This search asks which of 12 films with (11-20) faces reaches an electron affinity of 3.14 eV, with a tolerance of 0.06 eV. The calculations use HSE06@PBE in GPAW and treat the candidates one by one. Before these calculations, the crystal structures had already been relaxed with a different method, LDA. The band gap of each candidate is already known from earlier calculations, and the table below lists it.

```
candidate              crystal structure                    film  band gap (eV)
GaAlSb2(11-20)                       R3m                   8.6 Å          1.144
LiBSe2(11-20)                       P3m1                   3.5 Å          3.338
Li2NbBiO6(11-20)                     R-3                  10.3 Å          2.528
CaHfO2F2(11-20)                      R3m                   7.3 Å          6.239
Al2CO(11-20)                       P-6m2                   5.1 Å          2.741
Al2Ga2In2SbAs5(11-20)                  –  8 Å, Sb at the surface          1.572
SiGe3(11-20)                         R3m         7.9 Å, H-capped          1.785
MgGeO3(11-20)                        R-3                   4.9 Å          4.476
NaSnP(11-20)                      P6_3mc                   7.7 Å          1.646
GaBSbAs(11-20)                       R3m                   7.6 Å          1.145
MgSnSeS(11-20)                       R3m                   7.8 Å          1.917
AlGaInAs3(11-20)                       –  8 Å, As at the surface          1.686
```

To choose among the candidates, we rely on earlier results for films with (11-20) faces. In those, a larger band gap has mostly been accompanied by a smaller electron affinity.

To get started, we calculate LiBSe2(11-20) and obtain 2.90 eV. This is too low, so we next try a crystal with a smaller band gap: Al2CO(11-20), whose band gap is 2.741 eV. It gives 2.64 eV. Contrary to the rule, Al2CO(11-20) takes us further from the target. Clearly the band gap alone does not decide the outcome, so we carry on. Since the result is too low, the next candidate should have a smaller band gap. MgSnSeS(11-20), at 1.917 eV, gives 3.11 eV. The calculation for MgSnSeS(11-20) gives 3.11 eV, which meets the target of 3.14 eV. The search took three runs.